Which of 10 crystals that contain aluminium has a minimum optical phonon frequency of 86 cm⁻¹, within 4 cm⁻¹? The minimum optical phonon frequency is calculated with CHGNet 0.3.0+D3(BJ) in the chgnet package, one candidate at a time. From earlier calculations, the mean nearest-neighbour distance of every candidate is already known.

| candidate | mean nearest-neighbour distance (Å) |
|---|---|
| Al2GaAsP2 (Imm2) | 2.364 |
| InAlN2 (P3m1) | 1.959 |
| AlInP2 (R3m) | 2.400 |
| Al4SbAsP2 (Pmm2) | 2.399 |
| YAl2N3 (P3m1) | 1.944 |
| Sc3Al3WO12 (R3) | 1.921 |
| Al2GaN3 (P3m1) | 1.897 |
| Sc2AlN3 (P-3m1) | 2.146 |
| Sc2AlN3 (Immm) | 2.107 |
| AlInAs2 (R3m) | 2.493 |

Among crystals that contain aluminium, a larger mean nearest-neighbour distance mostly goes with a lower minimum optical phonon frequency, according to earlier results. The choice of candidate follows this.

The first calculation, for InAlN2, gives 118 cm⁻¹. Too high, so the search moves to a larger mean nearest-neighbour distance. Sc2AlN3 (Immm), at 2.107 Å, gives 188 cm⁻¹. The result for Sc2AlN3 (Immm) moved away from the target, against the rule of thumb, so mean nearest-neighbour distance is not all that counts. The search goes on. Since the value is too high, AlInAs2 follows, with its larger mean nearest-neighbour distance of 2.493 Å. The result is 31 cm⁻¹. Linear estimate from the last two results: a mean nearest-neighbour distance of about 2.358 Å. The closest remaining candidate is Al2GaAsP2, at 2.364 Å, giving 84 cm⁻¹. This crystal is the one that was looked for, so the search ends here.